A search among crystals that contain zinc for a chosen minimum optical phonon frequency

To find a crystal among 12 crystals that contain zinc with a minimum optical phonon frequency of 44 cm⁻¹, within 3 cm⁻¹, the candidates were calculated one by one with PBEsol, using the unnamed plane-wave code.

The search made use of the mean atomic mass, known for every candidate, as listed in the following table.

| candidate | mean atomic mass (u) |
|---|---|
| Sc2ZnO4 (spinel) | 31.3 |
| CaZnSi2O6 (C2/c) | 25.8 |
| Zn2CdTe2Se (Cm) | 96.2 |
| ZnCd5Te6 (P3m1) | 116.1 |
| Mg2ZnHg3O6 (C2/m) | 67.6 |
| ZnSnAsP (R3m) | 72.5 |
| Mg2Zn2CdSe5 (Imm2) | 68.7 |
| ZnS (wurtzite) | 48.7 |
| Mg2ZnHgO4 (P4mm) | 47.3 |
| Mg3ZnSe4 (P-43m) | 56.8 |
| V2Zn5Pt (C222) | 78.0 |
| Zn5HgTe5S (P3m1) | 99.8 |

Among crystals that contain zinc, earlier results had shown that a higher mean atomic mass was mostly accompanied by a lower minimum optical phonon frequency. I used this to choose the next candidate. Starting with ZnSnAsP, the minimum optical phonon frequency was found to be 53 cm⁻¹. As the result lay above the target, V2Zn5Pt was taken next for its higher mean atomic mass of 78.0 u, and it gave 49 cm⁻¹. To bring the value down, the search moved to a higher mean atomic mass: Zn5HgTe5S, with 99.8 u, gave 19 cm⁻¹. To bring the value up, the search moved to a lower mean atomic mass: Zn2CdTe2Se, with 96.2 u, gave 42 cm⁻¹. With this result the crystal being looked for had been found, after four runs.